## Search over pressure for a target mean nearest-neighbour distance in BaZr3O6 (R32)

At which pressure does BaZr3O6 (R32) attain a mean nearest-neighbour distance of 2.0825 Å, within 0.0010 Å? The question was addressed by a series of PBEsol calculations in Quantum ESPRESSO 7.5. Runs can be carried out at 0, 5, 10 and 15 GPa and at no other settings.

At 0 GPa, the first calculation yielded 2.1112 Å. Because pressure usually brings the atoms closer together, a result that is too high indicates on which side the next setting lies. 10 GPa was therefore run, giving 2.0917 Å. Joining the last two results by a straight line puts the target at roughly 14.7 GPa. At 15 GPa, the nearest available setting, the result was 2.0825 Å. The target is thus reached at 15 GPa, with 2.0825 Å, after three runs.